Calculations with r2SCAN in the unnamed code are used to find the biaxial strain in the (10-10) plane at which the band gap of GaCuO2 (R-3m) matches 1.183 eV, with a tolerance of 0.008 eV. Runs were possible at -0.5, 0, +0.5 and +1 % only, and the discussion below is confined to these settings.

A first run is made at +0.5 %, yielding 1.238 eV. This value is above the target, and a single run does not reveal in which direction the setting should change. A second calculation is therefore made at 0 %, giving 1.297 eV. From the last two runs, a linear estimate gives about +0.97 %. Of the available settings, +1 % lies closest, and it yields 1.179 eV. As this value is within the tolerance of the target, the search is concluded, having required three runs in total.

All calculations discussed in this section are summarised below in chronological order.

| strain (%) | band gap (eV) |
|---|---|
| 0.5 | 1.238 |
| 0 | 1.297 |
| 1 | 1.179 |